# Which of the crystals that contain carbon reaches a target Young's modulus

The question is which of 12 crystals that contain carbon has a Young's modulus of 235.94 GPa, to within 10.00 GPa. We answer it with PET-MAD-S 1.6 calculations in UPET, one candidate at a time. For each candidate, the volume per atom is known from earlier calculations and appears in the table below.

```
candidate   structure  volume per atom (Å³)
Ge4C            I-4m2                 17.89
TaSi4C5          P3m1                 11.10
ZrHf5C5N           Cm                 12.46
HfTa2MoC4         R3m                 11.18
GaInC3N6          R3c                 12.52
Zr4HgGeC2       P-6m2                 17.31
Ge2Sn9C          P3m1                 30.57
Hf3TaC4        P4/mmm                 12.09
TaMoSiC           R3m                 13.34
Si2Ge2SnC          Cm                 18.73
Ti3Al2W3C4      P-3m1                 12.38
HfNb2MoC4        C2/m                 11.25
```

Among crystals that contain carbon, a larger volume per atom mostly goes with a lower Young's modulus in earlier results. We use this trend to choose the next candidate. Starting with Zr4HgGeC2, we find a Young's modulus of 165.28 GPa. This is too low, so we turn to a crystal with a smaller volume per atom: TaMoSiC, with 13.34 Å³, gives 236.60 GPa. With this result, the search finds the crystal that matches the target of 235.94 GPa.